# Finding a crystal with a given shear modulus among crystals that contain barium

Goal: a shear modulus of 62.2 GPa (tolerance 3.0 GPa) among 9 crystals that contain barium. Method: LDA in SIESTA 5.4.2, one candidate per run.

I start from the formation energy of the candidates, which earlier calculations have already determined. The values are listed below.

| candidate | structure | formation energy (eV/atom) |
|---|---|---|
| BaSnSO6 | F-43m | −1.70 |
| BaAlS2F | P4/mmm | −2.38 |
| BaSrNb2O6 | P4/mmm | −3.46 |
| Ba2LiBrO6 | Fm-3m | −1.93 |
| Ba2ZrTaO6 | Fm-3m | −3.65 |
| Ba2ZrSnO6 | P4/mmm | −3.24 |
| BaAg2S2 | P-3m1 | −1.07 |
| BaLi2S2 | P-3m1 | −1.86 |
| Ba2TiPbO6 | Fm-3m | −2.88 |

Earlier results for crystals that contain barium link the two properties: a higher formation energy mostly means a lower shear modulus. I pick the candidate accordingly. My first calculation was for Ba2ZrSnO6. It gave 105.6 GPa. To bring the value down, I picked Ba2LiBrO6, with a higher formation energy (−1.93 eV/atom), and got 62.1 GPa. This is the crystal the search was meant to find, and no further candidates need checking.